For MoSe2O9 (Cmmm), we search for the pressure that gives a lattice parameter c of 3.622 Å within 0.003 Å, using PET-MAD-S 1.6 in UPET 0.3.1. Runs exist only at the following settings: 0, 3, 6 and 9 GPa.

The first run, at 0 GPa, gives 3.660 Å. Because the value is too high and pressure usually shortens the lattice parameters, the search chooses 6 GPa next. That run returns 3.622 Å. The target, 3.622 Å, is reached within the tolerance, and the search stops.